### Crystals that contain copper: selection by bulk modulus

Search across 14 crystals that contain copper. Target bulk modulus: 126 GPa ± 5 GPa. Each candidate is run with MACE-MPA-0 in MACE 0.3.16. For each candidate, formation energy is already known from earlier calculations:

```
candidate     structure  formation energy (eV/atom)
AlNiCuRu          F-43m                      -0.167
ZnCuO2               Cm                      -1.017
Sr4CuAgO8          C2/m                      -1.834
MgCu2GeSe2S2         C2                      -0.547
SrCuSO             Cmcm                      -1.413
Co4NiCu              Cm                       0.051
Al3Cu3Ir2         P-6m2                      -0.349
AlCu2Au            Pmmm                      -0.183
CoNi2Cu            Pmm2                       0.065
Al3Cu            P4/mmm                      -0.090
Cu5Mo              R-3c                       0.274
ZrZnCu2Se4        I-42m                      -0.605
LuCoCuP2          I-4m2                      -0.775
Cu2PtRh           I-4m2                      -0.023
```

Guide for the selection: in earlier results for crystals that contain copper, formation energies and bulk moduli mostly rise together.

Cu5Mo is run first and gives 165 GPa. This is too high, so a crystal with a lower formation energy comes next: AlCu2Au, whose formation energy is -0.183 eV/atom. It gives 124 GPa. That matches the target of 126 GPa, so this crystal is the answer. Search closed after two runs.